## Locating a crystal with a chosen mean nearest-neighbour distance among crystals of space group R-3m

The question is which of 9 crystals of space group R-3m has a mean nearest-neighbour distance of 2.925 Å, within 0.050 Å. We calculate the mean nearest-neighbour distance for one candidate at a time, with MACE-MPA-0+D3(BJ) in MACE.

We already know the mean atomic mass of all candidates, as listed here.

| candidate | mean atomic mass (u) |
|---|---|
| La2GeBr2 | 102.1 |
| Zr5SiN8 | 42.6 |
| La2GeCl2 | 84.3 |
| LaAlH6 | 21.5 |
| RbKSn2O3 | 58.6 |
| As2Te2Se | 96.8 |
| HfSi5N8 | 30.8 |
| La2GeI2 | 120.8 |
| Bi2TeSe2 | 140.7 |

Among crystals of space group R-3m, a higher mean atomic mass mostly goes with a larger mean nearest-neighbour distance, as earlier results show. We use this to choose which candidate to calculate.

1. We begin with HfSi5N8. Result: 1.840 Å.
2. The value falls short of the target. A candidate with a higher mean atomic mass is La2GeI2 (120.8 u), and its result is 3.152 Å.
3. From a linear estimate through the two most recent results, the target should lie at a mean atomic mass of about 105.2 u. The next candidate is La2GeBr2, with 102.1 u, and it gives 3.065 Å.
4. A straight line through the two latest points gives a mean atomic mass of about 72.0 u. The nearest candidate left is La2GeCl2 (84.3 u), which gives 2.964 Å.

Hence this crystal is the one we set out to find, and the search ends.